Using r2SCAN+D4 in VASP 6.6.1, we look for the biaxial strain in the (110) plane at which KMgSb (P4/nmm) has a volume per atom of 30.21 Å³, give or take 0.10 Å³. The settings we can compute are limited to -4.5, -3, -1.5 and 0 %.

The first run, at -4.5 %, gives 29.54 Å³.
With the value too low at this point, the physics helps: stretching a crystal usually gives it more volume. Following that, the next setting is -3 %, which gave 30.20 Å³.
This is close enough to the target of 30.21 Å³, and the search ends after two runs.